We want to find the pressure at which the lattice parameter c of BeS (wurtzite) reaches 5.586 Å, within 0.010 Å. To answer this, we run PET-OMat-S calculations in UPET 0.3.1. Only the following settings can be computed: 0, 5, 10 and 20 GPa.

At 0 GPa, the first calculation yields 5.667 Å.

The result is too high. Physics helps with the next choice here: pressure usually shortens the lattice parameters. Following this, we move to 10 GPa, which gives 5.508 Å.

By a linear estimate through the last two runs, the target lies near 5.1 GPa. The run at 5 GPa, the nearest available setting, gives 5.579 Å.

That lies close enough to the target of 5.586 Å, and the search is complete after three runs.